For Y (hcp), the aim was to find the biaxial strain in the (0001) plane at which the in-plane stress reaches 1.464 GPa, to within 0.200 GPa. The calculations were made with r2SCAN in GPAW 26.7.0. Only the settings -2, -1, +1 and +2 % can be run, and no values in between.

I began at +2 %, which gave 1.818 GPa. It is known that more stretching needs more tensile stress. As the value was too high, the next run used -1 %, and the result was -0.973 GPa. The target therefore lies between the results at -1 % and +2 %, so the next run was at +1 %, between the two. It gave 0.932 GPa. I was not able to find a setting that reaches the target. The results for +1 % and +2 %, which are adjacent among the available settings, bracket 1.464 GPa without either being within the tolerance. The closest result is that of +2 %, 1.818 GPa. On a straight line between the two, the target would be reached at about +1.6 %.